A search was made for the biaxial strain in the (001) plane at which the mean nearest-neighbour distance of GaAs (zinc blende) equals 2.5357 Å to within 0.0020 Å, using RPBE as implemented in GPAW. Calculations are available only at -1.5, -0.75, 0, +0.75 and +1.5 %, so the search is confined to these settings.

The first calculation, at 0 %, gives 2.5214 Å. It is known that stretching a crystal usually moves its atoms apart. As the result so far was too low, the search continued with +1.5 %, yielding 2.5365 Å. With 2.5365 Å at +1.5 %, the value agrees with the target of 2.5357 Å, which completes the search.